Target: a band gap of 2.577 eV for AgCl (rock salt), within 0.030 eV. The setting varied is thickness of a film with (001) faces, and each run uses GLLB-SC in GPAW. Structures come from an earlier relaxation with r2SCAN. No settings other than 5.5, 11.1, 16.6 and 22.2 Å are available for calculation.

The search starts at 11.1 Å, which gives 2.749 eV. The value is too high. With only one run the direction is unknown, so a second run follows at 16.6 Å, giving 2.582 eV. This meets the target: 2.582 eV at 16.6 Å, after two runs.